Which of 15 crystals of three elements has a Young's modulus of 241.83 GPa, within 10.00 GPa? To answer this, we calculate the Young's modulus with PET-OMat-S in UPET 0.3.1, one candidate at a time. The following table shows the mean nearest-neighbour distance of the candidates, as found in earlier calculations.

```
candidate	structure	mean nearest-neighbour distance (Å)
Ni3Si2Ge	P2_1/m	2.3594
GaAuRe2	P4/mmm	2.6629
Fe3NiB4	Pm	1.9623
MgCd4S5	I-4m2	2.5402
LuSbAs	C2	2.8156
Ru3W3P2	Pm	2.4606
RuWO5	Pmma	1.9180
Co2NiAg	Pmm2	2.4968
LiScTe2	R-3m	2.9577
Li6CoSn2	P-62m	2.7668
K4CdAs2	R-3m	3.0289
ZrWC2	P4/mmm	2.2447
Li2IBr	P4/mmm	2.8777
CoNiPd	P3m1	2.5049
MnFe2Si	Heusler	2.4159
```

The choice is guided by earlier results for crystals of three elements. In these, a larger mean nearest-neighbour distance mostly comes with a lower Young's modulus. We begin with LiScTe2. Its Young's modulus comes out as 54.46 GPa. As the value falls short of the target, a crystal with a smaller mean nearest-neighbour distance is chosen next. This is Co2NiAg, at 2.4968 Å, and the result is 130.40 GPa. That is too low, so the next candidate should have a smaller mean nearest-neighbour distance: ZrWC2, at 2.2447 Å. It gives 422.13 GPa. Joining the last two results with a straight line points to a mean nearest-neighbour distance near 2.4005 Å. The closest remaining candidate is MnFe2Si, at 2.4159 Å, which yields 329.98 GPa. Too high. Ru3W3P2, with a larger mean nearest-neighbour distance of 2.4606 Å, comes next. It yields 239.08 GPa. Since the result lies within the tolerance of the target, this is the crystal we were searching for.